## Finding a crystal with a set elastic constant C11 among elemental crystals

Out of 9 elemental crystals, we want the one with an elastic constant C11 of 180.9 GPa within 40.0 GPa. The elastic constant C11 comes from r2SCAN+rVV10 calculations in VASP, done candidate by candidate.

Earlier calculations give the mean nearest-neighbour distance for each candidate, as listed below.

<table>
<tr><th>candidate</th><th>structure</th><th>mean nearest-neighbour distance (Å)</th></tr>
<tr><td>Os</td><td>hcp</td><td>2.675</td></tr>
<tr><td>Si</td><td>diamond</td><td>2.352</td></tr>
<tr><td>Mo</td><td>bcc</td><td>2.727</td></tr>
<tr><td>C</td><td>R-3m</td><td>1.419</td></tr>
<tr><td>Ag</td><td>fcc</td><td>2.887</td></tr>
<tr><td>Au</td><td>I4/mmm</td><td>2.856</td></tr>
<tr><td>In</td><td>bcc</td><td>3.237</td></tr>
<tr><td>C</td><td>diamond</td><td>1.542</td></tr>
<tr><td>Ta</td><td>bcc</td><td>2.860</td></tr>
</table>

For elemental crystals, earlier results show an elastic constant C11 that is mostly lower where the mean nearest-neighbour distance is larger. We let this guide which candidate to try. The first candidate is C (diamond). Its elastic constant C11 comes out as 1112.8 GPa. The result is above the target. We move to a larger mean nearest-neighbour distance and pick Ag (2.887 Å), which gives 136.6 GPa. From the two latest results, a straight line gives a mean nearest-neighbour distance of roughly 2.826 Å. Among those left, Au is nearest with 2.856 Å, and its result is 148.9 GPa. That is close enough to 180.9 GPa, and this crystal is the one we were after.